The task is to find, among 14 films that contain magnesium, one with a surface energy of 1.07 J/m² within 0.09 J/m². The surface energy is calculated with LDA in VASP, candidate by candidate. Known mean nearest-neighbour distance of the candidates, from earlier calculations:

```
candidate       crystal structure    film  mean nearest-neighbour distance (Å)
MgGeN2(100)                Pna2_1   5.5 Å                                1.813
Mg3Zn2O5(100)                C2/m  17.1 Å                                2.018
MgF2(001)                  rutile   6.0 Å                                1.876
MgCuO2(001)              I4_1/amd   4.5 Å                                2.000
MgSnO3(0001)                  R-3   9.3 Å                                1.974
Mg3Sn(0001)              P6_3/mmc   7.7 Å                                3.093
MgZn2S3(010)                   Cc   5.7 Å                                2.265
MgS(10-10)                 P6_3mc  10.3 Å                                2.362
LaMgSi(110)                I4_1md   6.1 Å                                2.736
Mg4CdO5(010)                 Immm   6.5 Å                                2.105
Mg2Ni(101)                 I4/mcm   9.9 Å                                2.489
MgAg(11-20)                  R-3m   7.5 Å                                2.777
MgSnSeS(11-20)                R3m   3.9 Å                                2.484
Mg2ZnO3(10-10)              P-3m1  10.3 Å                                1.970
```

Earlier results show that for films that contain magnesium the mean nearest-neighbour distance and the surface energy mostly move in opposite directions: a larger mean nearest-neighbour distance, a lower surface energy. The choice follows this rule.

Run 1, Mg3Zn2O5(100): 2.89 J/m². This is too high, so next is a crystal with a larger mean nearest-neighbour distance: MgAg(11-20), with 2.777 Å. It gives 1.04 J/m². With the target, 1.07 J/m², met, this is the crystal sought. The search ends after two runs.